### Finding the strain along [110] under uniaxial stress at which Al2SbAs (P-4m2) reaches a target transverse strain

At which strain along [110] under uniaxial stress does the transverse strain of Al2SbAs (P-4m2) reach −0.3 %, within 0.1 %? Calculations with PBE+D3(BJ) in VASP 6.6.1 are used to find it. Calculations are limited to -2, -1, +1 and +2 %.

Run 1, at −2 %: 0.7 %.

The current value is too high. Since a crystal that is stretched in one direction usually shrinks across it, the next run uses −1 %, which gives 0.3 %.

A linear estimate from the last two runs puts the target near +0.5 %. The next run is at +1 %, the closest setting available, and gives −0.3 %.

That meets the target of −0.3 %. Search complete.